Locating the strain along a shortest lattice vector under uniaxial stress at which VReS4 (single layer) reaches a target electron affinity

VReS4 (single layer): the strain along a shortest lattice vector under uniaxial stress is sought at which the electron affinity equals 4.727 eV within 0.020 eV. Runs use PBE in VASP. The available settings are limited to 0, +1.5, +3 and +4.5 %.

The search begins at 0 %, with a result of 4.476 eV.

The first run used the setting at one end of the range, and its value came out too low. That leaves only the settings on one side, so +3 % is tried next. It gives 4.673 eV.

From a straight line through the two latest results, the target is expected near +3.8 %. At +4.5 %, the nearest setting available, the result is 4.780 eV.

Result: no suitable setting. The target, 4.727 eV, is bracketed by +3 % and +4.5 %, which are adjacent among the available settings. Neither is within tolerance. The nearest value, 4.780 eV, comes from +4.5 %. Interpolating linearly gives about +3.8 %.